Locating the biaxial strain in the (001) plane at which ZnO2 (Pa-3) attains a target band gap

We determine the biaxial strain in the (001) plane at which the band gap of ZnO2 (Pa-3) reaches 4.290 eV within 0.020 eV, using HSE06 calculations in the unnamed plane-wave code. Calculations are available only at the following settings: 0, +1, +2 and +3 %.

The first setting, +3 %, yields 4.253 eV. With the first result, obtained at the end of the range, lying below the target, the remaining candidates all lie on one side. +2 % follows and yields 4.337 eV. The search terminates with no qualifying setting. Between the neighbouring settings +2 % and +3 % the result crosses the target of 4.290 eV, but both values miss it by more than the tolerance. +3 % comes closest with 4.253 eV, and linear interpolation locates the target at roughly +2.6 %.